Aim: a crystal among 11 crystals of the Cu3Au type with a maximum zone-centre phonon frequency without LO shift of 275 cm⁻¹, within 5 cm⁻¹. Method: HSE06 in the unnamed plane-wave code, one candidate at a time. The mean atomic mass is already known for each candidate:

```json
[
  {"candidate": "Al3Pt", "mean atomic mass (u)": 69.0},
  {"candidate": "Fe3Pt", "mean atomic mass (u)": 90.7},
  {"candidate": "FeNi3", "mean atomic mass (u)": 58.0},
  {"candidate": "VAu3", "mean atomic mass (u)": 160.5},
  {"candidate": "Ti3Sn", "mean atomic mass (u)": 65.6},
  {"candidate": "CoCu3", "mean atomic mass (u)": 62.4},
  {"candidate": "PtRu3", "mean atomic mass (u)": 124.6},
  {"candidate": "TiNi3", "mean atomic mass (u)": 56.0},
  {"candidate": "CoAg3", "mean atomic mass (u)": 95.6},
  {"candidate": "Fe3As", "mean atomic mass (u)": 60.6},
  {"candidate": "NbRh3", "mean atomic mass (u)": 100.4}
]
```

Guide for the search: among crystals of the Cu3Au type, earlier results show that a higher mean atomic mass mostly comes with a lower maximum zone-centre phonon frequency without LO shift.

The first candidate is NbRh3, which gives 234 cm⁻¹. The value is below the target. I move to Ti3Sn, whose mean atomic mass is lower (65.6 u), and obtain 259 cm⁻¹. The last value is too low. I continue with TiNi3, whose mean atomic mass of 56.0 u is lower, and get 275 cm⁻¹. This crystal is the one I was looking for, so the search ends here.